Calculations with AM05 in VASP were used to determine at which biaxial strain in the (0001) plane the density of MgSc2C2 (P-6m2) came to 2.93 g/cm³, within 0.01 g/cm³. Runs were possible at -1, -0.5, 0, +0.5 and +1 % and at no intermediate or further settings.

The first run, at 0 %, gave 2.98 g/cm³. The value so far was too high. Since stretching a crystal usually lowers its density, the next run used +1 %, which gave 2.93 g/cm³. The search was therefore finished, having reached 2.93 g/cm³ within the tolerance.